The task: find one of 9 crystals with the cubic Laves structure that contain cobalt whose maximum zone-centre phonon frequency without LO shift is 390 cm⁻¹, within 6 cm⁻¹. We calculate candidates one by one with PBEsol in VASP 6.6.1.

The table below shows the mean nearest-neighbour distance for each candidate, taken from earlier calculations.

| candidate | mean nearest-neighbour distance (Å) |
|---|---|
| ThCo2 | 2.6604 |
| TaCo2 | 2.4819 |
| SrCo2 | 2.7379 |
| LuCo2 | 2.5980 |
| HfCo2 | 2.5273 |
| ZrCo2 | 2.5421 |
| NbCo2 | 2.4812 |
| YCo2 | 2.6333 |
| Co2Mo | 2.4405 |

Earlier results for crystals with the cubic Laves structure that contain cobalt show that those with a larger mean nearest-neighbour distance mostly have a lower maximum zone-centre phonon frequency without LO shift. We use this to guide the choice.

Candidate one is YCo2. The calculation gives 250 cm⁻¹.

Too low. NbCo2 has a smaller mean nearest-neighbour distance, 2.4812 Å. Its result is 367 cm⁻¹.

We draw a straight line through the last two points. It predicts the target near a mean nearest-neighbour distance of 2.4513 Å. The closest remaining candidate is Co2Mo (2.4405 Å). Its result is 416 cm⁻¹.

The search ends here without a match. The results so far and the search rule place the wanted mean nearest-neighbour distance between 2.4405 Å and 2.4812 Å. No untried candidate falls in that range. The closest result is that of NbCo2, with 367 cm⁻¹.